Finding the strain along [010] under uniaxial stress at which HfTiNb2N4 (P2/m) reaches a given density

Question: which strain along [010] under uniaxial stress gives HfTiNb2N4 (P2/m) a density of 8.956 g/cm³, to within 0.005 g/cm³? Runs with UPET at the PET-OMat-S level settle it. No setting other than -2, -1, 0, +1 and +2 % can be run.

First result: 8.942 g/cm³, at 0 %.

With the value too low and given that stretching a crystal usually lowers its density, the search continues at −1 %: 8.966 g/cm³.

Neither −1 % nor 0 %, which are neighbours among the available settings, gives a result within tolerance, although 8.956 g/cm³ lies between the two. The nearest result is 8.966 g/cm³, from −1 %. Interpolating linearly gives about −0.6 %.